The share of N replaced by C at which the lattice parameter b of TiNbN2 (Pmm2) reaches 2.9280 Å, within 0.0020 Å, was sought by calculations at the PBE level with VASP 6.6.1. Runs are available at 0, 6.25, 12.5 and 25 % only.

At 12.5 %, a value of 2.9462 Å was obtained in the first run. The first value lies above the target. To establish which way to proceed, a second run was carried out at 6.25 %. The result was 2.9383 Å. The direction of the last step was correct, but a larger change was required. At 0 %, 2.9286 Å was obtained. The target of 2.9280 Å is thus met within the tolerance, and the search is ended after three runs.